# Matching a required Debye temperature within a set of crystals that contain tellurium

Calculations with bond-order in LAMMPS 22 Jul 2025 are used to find which of 11 crystals that contain tellurium has a Debye temperature of 152.0 K, within 0.9 K. They are made for one candidate at a time. The table below lists the mean nearest-neighbour distance of each candidate, as known from earlier calculations.

```
candidate	mean nearest-neighbour distance (Å)
Cd6TeSe5 (R3)	2.63
CdTe (zinc blende)	2.81
Cd2TeSe (Pmn2_1)	2.66
CdTe (P3_121)	2.85
ZnCd2Te3 (Cm)	2.69
Cd2TeSe (P3m1)	2.66
Zn5CdTe6 (P31m)	2.62
ZnCd3Te4 (P-43m)	2.71
Cd4Te3Se (P-43m)	2.71
Cd2TeSe (P-4m2)	2.68
ZnCd7Te8 (P3m1)	2.75
```

For crystals that contain tellurium, previous results indicate that the mean nearest-neighbour distance and the Debye temperature tend to move in opposite directions, those with a larger mean nearest-neighbour distance mostly having a lower Debye temperature. We use this to pick candidates.

For ZnCd7Te8, the first candidate, the calculation gives a Debye temperature of 175.6 K. Too high. Following the rule of thumb, we choose CdTe (P3_121), whose mean nearest-neighbour distance of 2.85 Å is larger, and find 152.5 K. The result meets the target of 152.0 K within the tolerance, and this crystal is the one sought.